# Finding a crystal with a given minimum direct gap among single layers

We have 11 single layers. We look for one with a minimum direct gap of 2.52 eV, within 0.06 eV. Each candidate is calculated separately with r2SCAN+D4, using VASP 6.6.1.

Earlier calculations give the mean nearest-neighbour distance of each candidate. They are listed below.

| candidate | mean nearest-neighbour distance (Å) |
|---|---|
| BiSbS3 | 2.7321 |
| Sb2Se3 | 2.8276 |
| GaInSe2 | 2.5569 |
| Sb2AsPO8 | 1.6757 |
| InS | 2.5222 |
| GaTlSeS | 2.5207 |
| Cs2O | 2.8551 |
| GaSe | 2.4467 |
| GaInS2 | 2.4296 |
| Bi2Sb2Te3Se3 | 2.8965 |
| BiTeI | 3.1186 |

What do earlier results tell us? For single layers, the minimum direct gap is mostly smaller when the mean nearest-neighbour distance is larger. We pick candidates with this in mind.

Start with BiTeI. Its minimum direct gap is 2.21 eV. We are too low. A crystal with a smaller mean nearest-neighbour distance should help. Bi2Sb2Te3Se3 has 2.8965 Å and gives 1.13 eV. For Bi2Sb2Te3Se3 the value moved the wrong way. The rule of thumb fails here. The mean nearest-neighbour distance alone does not decide the result. We continue. We are too low. A crystal with a smaller mean nearest-neighbour distance should help. GaInS2 has 2.4296 Å and gives 2.54 eV. So this is the crystal we wanted. The search took three runs.